This report tracks a search among 12 films with (001) faces for an ionisation energy of 6.132 eV within 0.100 eV, using HSE06@PBE in GPAW 26.7.0, one candidate per run. Relaxation of the structures was done earlier, with PBE. The table lists the band gap of each candidate as obtained in earlier calculations.

| candidate | crystal structure | film | band gap (eV) |
|---|---|---|---|
| Ga2O3(001) | C2/m | 11.4 Å | 2.6 |
| GaBiO3(001) | C2/m | 6.9 Å | 3.7 |
| SnO2(001) | rutile | 8.1 Å | 1.9 |
| PbF2(001) | Pnma | 3.9 Å | 5.7 |
| YNbO4(001) | P2/c | 5.3 Å | 6.0 |
| Hf2Ge3O10(001) | – | 7 Å, Hf at the surface | 3.0 |
| BaS(001) | rock salt | 19.3 Å | 3.0 |
| HfGeO4(001) | I4_1/a | 5.3 Å | 5.0 |
| Ge(001) | P4_32_12 | 8.9 Å, H-capped | 1.8 |
| CaMgS2(001) | – | 10 Å, Ca at the surface | 3.9 |
| Na2SO4(001) | Fddd | 6.2 Å | 6.3 |
| MgSiO3(001) | – | 7 Å, O at the surface | 5.0 |

In earlier results for films with (001) faces, the ionisation energy is mostly higher where the band gap is larger. This is used to pick candidates.

Ge(001) comes first and gives 5.377 eV. The result is below the target, so the next candidate has a larger band gap. Ga2O3(001), at 2.6 eV, gives 8.182 eV. A straight line through the last two results meets the target at a band gap of about 2.0 eV, so we calculate SnO2(001), the nearest remaining at 1.9 eV, and get 7.866 eV. With all three runs done, the search has not reached its target of 6.132 eV. The band gap sought should fall between 1.8 eV and 1.9 eV, as the results and the search rule indicate, but the untried candidates all lie outside that range. The closest value, 5.377 eV, belongs to Ge(001).